### Maximum zone-centre phonon frequency without LO shift screening of crystals that contain gallium against a target value

Which of 12 crystals that contain gallium has a maximum zone-centre phonon frequency without LO shift of 745.34 cm⁻¹, within 20.00 cm⁻¹? To answer this, candidates are calculated one after another using r2SCAN in the unnamed code.

The volume per atom of each candidate is known from earlier calculations and is listed below.

```json
[
  {"candidate": "Ga2Te3 (Imm2)", "volume per atom (Å³)": 32.3},
  {"candidate": "AlGaCu2Se2O2 (C2)", "volume per atom (Å³)": 16.1},
  {"candidate": "GaAgSiSe4 (I-4)", "volume per atom (Å³)": 25.5},
  {"candidate": "Li2GaInS4 (I-4)", "volume per atom (Å³)": 21.4},
  {"candidate": "GaIn3P4 (Cmmm)", "volume per atom (Å³)": 19.8},
  {"candidate": "Ga2Se3 (Imm2)", "volume per atom (Å³)": 25.3},
  {"candidate": "GaAs (zinc blende)", "volume per atom (Å³)": 22.7},
  {"candidate": "GaIn3As4 (Pmm2)", "volume per atom (Å³)": 27.0},
  {"candidate": "AlGaSbAs (Pmm2)", "volume per atom (Å³)": 25.9},
  {"candidate": "GaIn6Sb7 (R3m)", "volume per atom (Å³)": 34.3},
  {"candidate": "YGa3 (Cu3Au type)", "volume per atom (Å³)": 19.1},
  {"candidate": "GaAl3N4 (Pm)", "volume per atom (Å³)": 10.6}
]
```

The choice is guided by earlier results for crystals that contain gallium, in which a larger volume per atom usually accompanies a lower maximum zone-centre phonon frequency without LO shift. YGa3 is taken first, and its maximum zone-centre phonon frequency without LO shift is 210.81 cm⁻¹. The result lies below the target. The next choice, GaAl3N4, has a smaller volume per atom of 10.6 Å³ and gives 748.63 cm⁻¹. This is the crystal that was sought, and the search ends here.